Adjustment of share of P replaced by N to reach the required volume per atom of GaP (zinc blende)

For GaP (zinc blende), the share of P replaced by N was sought at which the volume per atom equalled 13.40 Å³ to within 0.40 Å³. All runs used PBEsol in Quantum ESPRESSO. Only the settings 0, 25, 50, 75 and 100 % were available for runs.

The starting point was 50 %. The result was 15.38 Å³.

This was too high. With only one run, the direction was not yet known, so a second run was made at 0 %. It gave 20.11 Å³.

A straight-line estimate through the last two results gave roughly 71 %. Rounded to the nearest available setting, 75 %, this yielded 13.34 Å³.

The result met the target of 13.40 Å³ within the tolerance, so no further runs were made.

The runs described above are listed below in the order in which they were carried out.

```
share replaced (%)  volume per atom (Å³)
50                                 15.38
0                                  20.11
75                                 13.34
```